Determination of the biaxial strain in the (001) plane required for a target density in NbWO4 (Cmmm)

The density of NbWO4 (Cmmm) was calculated with the unnamed plane-wave code at the PBEsol level for several values of the biaxial strain in the (001) plane, until a value of 8.033 g/cm³ was reached within 0.030 g/cm³. The search is limited to the values 0, +1.5, +3 and +4.5 %, at which calculations can be performed.

A first run at 0 % gave 8.344 g/cm³. The value obtained so far was too high. Since stretching a crystal usually lowers its density, the search moved to +1.5 %, which gave 8.186 g/cm³. Linear estimation from the last two runs gives approximately +3.0 %. The calculation was therefore performed at +3 %, the nearest setting available, and gave 8.017 g/cm³. This is within the tolerance, and the search was therefore ended.